# Which of the crystals of four elements has the wanted bulk modulus

Among 16 crystals of four elements, which one has a bulk modulus of 88 GPa (within 6 GPa)? We compute candidates singly with PBEsol in VASP. The table below lists the formation energy for each candidate, taken from earlier calculations.

| candidate | structure | formation energy (eV/atom) |
|---|---|---|
| CdHgSeS | P3m1 | -0.368 |
| Li2ZnGeO4 | C2/m | -1.870 |
| Ca2CdSe2F2 | P-4m2 | -2.400 |
| BaNaZr2O6 | P4/mmm | -2.927 |
| Al2Cu2S3O | Pm | -0.998 |
| KLiCdTe2 | I-4m2 | -0.827 |
| MgHgSn2As4 | I-4 | -0.132 |
| Al2In3As3P2 | R3m | -0.288 |
| TiTaMoP3 | P3m1 | -0.970 |
| Ga4Si2SeS | I-4 | -0.242 |
| MgGa2GeN4 | I-4 | -0.636 |
| KLaTi2O6 | Fm-3m | -3.131 |
| Ga4SbAsP2 | Pmm2 | -0.264 |
| Si2GeSnO8 | Cmm2 | -2.219 |
| GaCu2BS4 | I-42m | -0.483 |
| In4SbAs2P | Pmm2 | -0.149 |

We let earlier results guide the choice: for crystals of four elements, the bulk modulus is mostly lower where the formation energy is higher. First we compute Li2ZnGeO4 and find a bulk modulus of 120 GPa. Since the value is too high, we choose Al2Cu2S3O, with a higher formation energy of -0.998 eV/atom, and obtain 91 GPa. The result satisfies the target 88 GPa, so the search ends here. It takes two runs.